Finding a crystal with a given bulk modulus among crystals with the half-Heusler structure

This record follows a search through 12 crystals with the half-Heusler structure for a bulk modulus of 138.7 GPa, within 4.0 GPa. Each candidate is calculated in turn with LDA, using GPAW.

Earlier calculations provide the formation energy for all candidates. They are collected here.

```
candidate,formation energy (eV/atom)
TiRhSb,-0.8574
LiAlSi,-0.2392
MgZnSn,-0.1406
MgNiP,-0.5215
TiCoAs,-0.9663
HfAlAu,-0.5937
TiCoBi,-0.4357
ZnGaAu,-0.2256
AlGaAu,-0.4027
ZrPtGe,-1.0521
HfPdSi,-0.8012
TiPdGe,-0.6928
```

The choice is guided by what earlier results show for crystals with the half-Heusler structure: where the formation energy is higher, the bulk modulus is mostly lower.

First we calculate ZnGaAu, which gives 109.9 GPa. Since the value falls short of the target, TiCoBi was taken next because of its lower formation energy of -0.4357 eV/atom. The result is 150.5 GPa. Drawing a straight line through the last two results, we expect the target near a formation energy of -0.3746 eV/atom. AlGaAu, with -0.4027 eV/atom, is the nearest remaining candidate and gives 115.0 GPa. The search ends here without a match. Judging by the results so far and the rule that guided the search, the crystal we are looking for should have a formation energy between -0.4357 eV/atom and -0.4027 eV/atom, but none of the candidates not yet computed falls in that range. The closest result came from TiCoBi, at 150.5 GPa.